Targeting a prescribed minimum direct gap of AlGa3InP5 (R3m) via the biaxial strain in the (0001) plane

For AlGa3InP5 (R3m), the biaxial strain in the (0001) plane required for a minimum direct gap of 1.48 eV within 0.02 eV is located by successive r2SCAN runs in the unnamed plane-wave code. Calculations are available only at the following settings: 0, +0.75, +1.5 and +2.25 %.

The first setting, +1.5 %, yields 1.45 eV. Too low. To determine the trend, a second run is made at +2.25 %, yielding 1.37 eV. The change was in the wrong direction. Reversing to +0.75 % gives 1.53 eV. The target of 1.48 eV falls between the results of the adjacent settings +0.75 % and +1.5 %, and neither result lies within the tolerance, so no setting qualifies. The best available is +1.5 %, giving 1.45 eV. Interpolating linearly gives an estimate of about +1.22 %.